The aim is to find the pressure at which ZrAs (P6_3/mmc) has a volume per atom of 19.332 Å³, to within 0.100 Å³. The runs use r2SCAN in the unnamed code. Keep in mind that runs are restricted to 0, 4, 8 and 16 GPa.

We start at 0 GPa and get 20.485 Å³.

The value so far is too high. Since pressure lowers the volume per atom, the next setting to try is 8 GPa. It gives 19.356 Å³. This meets the target, and we stop.